This search targets a minimum direct gap of 2.5 eV (within 0.1 eV) among 10 crystals that contain platinum. I calculate candidates one by one with SCAN in VASP. For guidance, the table below gives the known mean atomic mass of each candidate.

| candidate | mean atomic mass (u) |
|---|---|
| Cs2PtCl6 (Fm-3m) | 74.8 |
| Na2PtF6 (P-3m1) | 39.4 |
| PtS (P4_2/mmc) | 113.6 |
| Ag2PtF6 (P-3m1) | 58.3 |
| K2PtF6 (P-3m1) | 43.0 |
| Rb2PtF6 (P-3m1) | 53.3 |
| Ti4NiPt3Ge4 (R3m) | 93.8 |
| ZrPtGe (half-Heusler) | 119.6 |
| Cs2PtF6 (P-3m1) | 63.9 |
| K2PtI3Br (Amm2) | 104.8 |

For crystals that contain platinum, earlier results indicate that the minimum direct gap is mostly smaller where the mean atomic mass is higher. This guides my choice.

1. I start with ZrPtGe, whose minimum direct gap comes out as 2.0 eV.
2. The result falls short of the target. I therefore choose K2PtI3Br, whose mean atomic mass is lower at 104.8 u, and obtain 1.5 eV.
3. The result for K2PtI3Br moved away from the target, against the rule of thumb, so the mean atomic mass is not all that matters. With the result below the target, I move to Cs2PtCl6, whose mean atomic mass of 74.8 u is lower. The calculation gives 2.4 eV.

I therefore take this crystal as the one I was looking for, since its result meets the target within the tolerance. In total I made three runs.